The band gap of ZnBeTeSe (Pmm2) should come to 1.04 eV, within 0.02 eV. The biaxial strain in the (010) plane that achieves this is sought with PBEsol in Elk. Structures come from an earlier relaxation with r2SCAN. Runs are possible only at -3, -2, -1 and 0 %.

The first run, at −2 %, gives 1.18 eV. Above target. A second run at 0 % is needed to see the direction, and it gives 1.39 eV.

From the last two runs, a linear estimate gives roughly −3.3 %. −3 % is the nearest setting on offer, and it yields 1.03 eV. That meets the target: −3 %, with 1.03 eV, after three runs.